Finding a wanted band gap among crystals that contain gallium

Which of 10 crystals that contain gallium has a band gap of 2.1 eV, within 0.1 eV? To answer this, the band gap is computed with SCAN, using VASP 6.6.1, for one candidate at a time. Before these calculations, the structures had been relaxed with PBEsol. The mean atomic mass of each candidate is already known and is listed in the table below.

| candidate | mean atomic mass (u) |
|---|---|
| AlGa2InAs4 (Pm) | 72.62 |
| GaInO3 (P6_3/mmc) | 46.51 |
| AlGaInSb3 (Imm2) | 96.13 |
| GaAgSeO (R3m) | 68.14 |
| Al3GaP4 (P-43m) | 34.32 |
| Al2Ga3InSb6 (Cm) | 92.38 |
| ScGaCu2O4 (P312) | 38.22 |
| Ga3InO6 (R3) | 42.00 |
| Ga2O3 (R-3c) | 37.49 |
| AlGa2P2N (P3m1) | 40.40 |

For crystals that contain gallium, earlier results show a general trend: where the mean atomic mass is higher, the band gap is mostly smaller. This trend guides the choice.

Starting with Al2Ga3InSb6, the search obtains a band gap of 0.0 eV.

The value falls short of the target. The next choice is GaInO3, which has a lower mean atomic mass of 46.51 u, and the calculation gives 2.1 eV.

That result is within the tolerance, so this is the crystal that was sought.